We determine the share of As replaced by P for which the band gap of GaAlAs2 (P-4m2) comes to 2.17 eV, within 0.04 eV, by a sequence of calculations with HSE06@PBE in GPAW. The crystal structures had previously been relaxed with PBE. At settings other than 0, 25, 50, 75 and 100 %, no runs could be done.

At 25 %, the first calculation yields 1.81 eV. The result falls short of the target, and one run alone does not show which way the setting should change. A second run at 75 % gives 2.16 eV. The deviation from the target is now within the tolerance, and the search is concluded.